The question is at which share of Te replaced by Se the lattice parameter a of NaSbTe2 (R-3m) reaches 7.241 Å, within 0.020 Å. We answer it with MACE-MPA-0+D3(BJ) calculations in MACE. Only the settings 0, 25, 50, 75 and 100 % can be used here, so any value in between has to be judged from these runs.

The first run, at 0 %, gives 7.521 Å. Starting from an extreme setting, the first result was too high. Settings on that side are exhausted by definition, so we move inward to 50 %. The result there is 7.351 Å.

From a linear estimate through the last two points, the target should be reached at roughly 82 %. Running at the nearest setting, 75 %, gives 7.244 Å. This falls inside the tolerance, so no further runs are needed. In total the search took three runs.